The aim was to find the share of Al replaced by Ga at which the lattice parameter b of Al2O3 (C2/m) reached 3.0275 Å, within 0.0080 Å. This was answered with revPBE+D3 calculations in SIESTA. The set of settings was fixed in advance at 0, 25, 50, 75 and 100 %, so runs could be made at these values only.

The first run, at 0 %, gave 2.9164 Å. After the first run at an extreme setting gave a value that was too low, the search was limited to settings on one side. The result for 50 % was 2.9702 Å. Still short of the target after a step in the right direction, the search continued to 100 %. It gave 3.0818 Å. The last two runs, joined by a straight line, met the target near 76 %. The next run used 75 %, as near as was available, and gave 3.0244 Å. The result fell within the tolerance, and no further runs were needed.